Among 11 crystals of space group Fm-3m, we look for an elastic constant C12 of 91.64 GPa within 5.00 GPa, running LDA calculations in the unnamed plane-wave code for one candidate at a time.

The following table collects the formation energy of the candidates from earlier calculations.

| candidate | formation energy (eV/atom) |
|---|---|
| CaSiF6 | -3.76 |
| Zn6SnO8 | -1.59 |
| CoPt7 | -0.01 |
| La2MnCoO6 | -2.79 |
| La2MnRuO6 | -2.63 |
| BaLaZr2O6 | -3.53 |
| LiPt7 | -0.26 |
| BaLaTi2O6 | -3.58 |
| LiAg7 | -0.08 |
| LiPd7 | -0.17 |
| La2MnFeO6 | -2.84 |

For crystals of space group Fm-3m, earlier results show that the elastic constant C12 mostly rises with the formation energy, with a higher formation energy giving a higher elastic constant C12. This steers the search.

First we calculate LiAg7 and obtain 106.27 GPa.

Too high. We therefore turn to LiPt7, whose formation energy is lower at -0.26 eV/atom, and obtain 221.88 GPa.

LiPt7 does not follow the rule of thumb: its result moves away from the target. Other factors besides formation energy play a part, and we keep searching. We are above the target and move to a lower formation energy: BaLaZr2O6, at -3.53 eV/atom, yields 93.91 GPa.

This crystal meets the criterion, and the search closes.